Which of the crystals of space group P222 has the wanted formation energy

PBE calculations in VASP 6.6.1 are used to find, among 9 crystals of space group P222, one with a formation energy of -0.363 eV/atom. A result within 0.080 eV/atom counts as a match. Candidates are calculated one by one.

Earlier calculations provide these values of the volume per atom:

```
candidate     volume per atom (Å³)
Mg2Cd3Hg3S8                   25.6
ZrHfNbGeO8                    10.8
CuAgHgI4                      37.6
LiCuHgI4                      36.7
CdHgSeS                       28.4
ScInCdSe4                     30.5
Mg2Cd3Hg3Se8                  29.4
ZrHfSn2O8                     11.5
Mg2Cd3Hg3Te8                  36.0
```

Within crystals of space group P222, the formation energy is mostly higher where the volume per atom is larger. Earlier results show this trend. It guides which candidate comes next.

ScInCdSe4 is calculated first. It gives -0.867 eV/atom. The result is below the target. The next candidate should have a larger volume per atom. LiCuHgI4, at 36.7 Å³, gives -0.639 eV/atom. This is too low. A crystal with a larger volume per atom is next: CuAgHgI4, with 37.6 Å³. It gives -0.371 eV/atom. This crystal is the match. The search took three runs.